To identify which of 8 crystals of space group P3m1 reaches a density of states near the Fermi level of 0.17 states/eV per atom, within 0.01 states/eV per atom, the candidates are calculated in turn with revPBE+D3(BJ) in CP2K.

The table below lists the mean nearest-neighbour distance of the candidates as known from earlier calculations.

| candidate | mean nearest-neighbour distance (Å) |
|---|---|
| AuBiS2 | 2.5867 |
| Al2InAsN2 | 2.0308 |
| Si3Ge2PbC2 | 2.0717 |
| AuBiSe2 | 2.7163 |
| Al3SbPN | 2.1592 |
| Si3Ge2SnC2 | 2.0608 |
| InB2AsP2 | 2.0769 |
| In3SbPN | 2.4122 |

Earlier results for crystals of space group P3m1 show that a larger mean nearest-neighbour distance mostly goes with a higher density of states near the Fermi level. This is used to guide the choice. The first candidate is AuBiS2, for which a density of states near the Fermi level of 0.28 states/eV per atom is obtained. Since the target has been exceeded, Al3SbPN is chosen for its smaller mean nearest-neighbour distance of 2.1592 Å, and it gives 0.25 states/eV per atom. The value lies above the target. The next candidate, Al2InAsN2, has a smaller mean nearest-neighbour distance (2.0308 Å) and yields 0.17 states/eV per atom. With this result, the search is concluded. This crystal meets the target.